## Finding the right number of layers for the electron affinity of InS (P6_3/mmc)

We looked for the number of layers that brings the electron affinity of InS (P6_3/mmc) to 4.87 eV, with a tolerance of 0.02 eV, using optB86b-vdW in VASP. All crystal structures come from an earlier relaxation with PBE+D3(BJ). The runs were limited to 1, 2, 3 and 4 layers, so no other settings were available to us.

We started at 1 layer and got 4.68 eV. The value from the first run, at the extreme setting, was too low. With only one direction left to go, we moved on to 2 layers. This run gave 4.87 eV. With 4.87 eV at 2 layers, the target is met. Altogether this took two runs.